**Which pressure gives Ba2TiPbO6 (P4/mmm) the volume per atom we want**

What pressure puts the volume per atom of Ba2TiPbO6 (P4/mmm) at 13.32 Å³? Within 0.07 Å³ is good enough. We try settings one by one with PET-OMat-S in UPET. We can't pick any setting we like. We can run at 0, 4, 8 and 16 GPa, and only there.

First run: 0 GPa. Result: 14.79 Å³. Our value is too high. Because pressure lowers the volume per atom, the next step is 8 GPa. It gives 13.97 Å³. Put a straight line through those two points. The target sits at roughly 14.3 GPa. We run 16 GPa, the nearest setting, and get 13.37 Å³. Close enough to 13.32 Å³. We can stop.